### Screening crystals of space group Pmm2 that contain silver for a target density

Which of 15 crystals of space group Pmm2 that contain silver has a density of 7.76 g/cm³, within 0.20 g/cm³? The density is calculated for one candidate at a time with r2SCAN in VASP. Already available for all candidates is the mean atomic mass, listed here.

```
candidate    mean atomic mass (u)
Ag3Au3Sn2                  143.99
Ag5PdSn2                   110.40
Ag3Bi                      133.15
Cu3Ag3Sn2                   93.96
In3Ag3Sn2                  113.19
Sc2ZrNbAg4                  88.19
Ni3CuAg2Sn2                 86.60
Ag2Au2SnSb                 141.69
ScAgTeS                     78.12
Ag12Sn3Sb                  110.77
Sc2TiNbAg4                  82.77
Cu4Ag3Pt                    96.61
In2AgAu4Sn                 155.51
Cu2AgPt                    107.51
Ag3Sb                      111.34
```

Guiding the choice is a trend seen in earlier results for crystals of space group Pmm2 that contain silver: a higher mean atomic mass mostly goes with a higher density.

The search begins with Ag3Sb, which gives 9.39 g/cm³. This is too high, so a crystal with a lower mean atomic mass comes next: Sc2ZrNbAg4, whose mean atomic mass is 88.19 u. It gives 7.67 g/cm³. This is the crystal that was looked for, and the search ends here.